# Search for a target ionisation energy among films that contain oxygen

The target was an ionisation energy of 5.414 eV, within 0.200 eV, and the candidates were 12 films that contain oxygen. I calculated them one at a time with PBE in the unnamed plane-wave code. The band gap of each candidate was already known from earlier calculations:

```
candidate,crystal structure,film,band gap (eV)
SiGeO4(001),P2_1,14.3 Å,2.777
ScInO3(11-20),R3c,10.9 Å,1.990
InHO2(100),Pmn2_1,16.7 Å,1.538
MgZn4O5(10-10),–,"14 Å, Mg at the surface",1.120
In3Cu5O4(100),P2,4.5 Å,0.446
HfNbO4(010),Pmmn,7.2 Å,0.152
MgZnCdO3(11-20),P3m1,4.7 Å,1.139
ZrGeO4(010),Cmmm,6.8 Å,1.844
ZrTi3O8(010),Cmmm,10.0 Å,1.546
Ba2ZnMoO6(110),Fm-3m,8.7 Å,1.632
Sr2NiMoO6(100),I4/m,11.1 Å,0.191
SnO2(0001),P3_121,6.4 Å,1.461
```

For films that contain oxygen, a larger band gap had mostly gone with a higher ionisation energy in earlier results. I chose candidates with that in mind.

The search began with SiGeO4(001), for which I got 8.078 eV. That was too high, so I took a crystal with a smaller band gap next: SnO2(0001), with a band gap of 1.461 eV. It gave 8.016 eV. Since the value was too high, I went for HfNbO4(010), with a smaller band gap of 0.152 eV. It came out at 3.311 eV. A linear estimate from the previous two results put the target at a band gap near 0.737 eV. Next was In3Cu5O4(100), whose band gap of 0.446 eV was the closest left, and it came out at 4.248 eV. From a linear estimate based on the last two results, the target corresponded to a band gap of roughly 0.812 eV. The closest remaining candidate was MgZn4O5(10-10), at 1.120 eV, which gave 5.075 eV. Too low, so I moved to a larger band gap and tried MgZnCdO3(11-20), whose band gap is 1.139 eV. The result was 5.375 eV. That matched the target of 5.414 eV within the tolerance, which made this crystal the answer.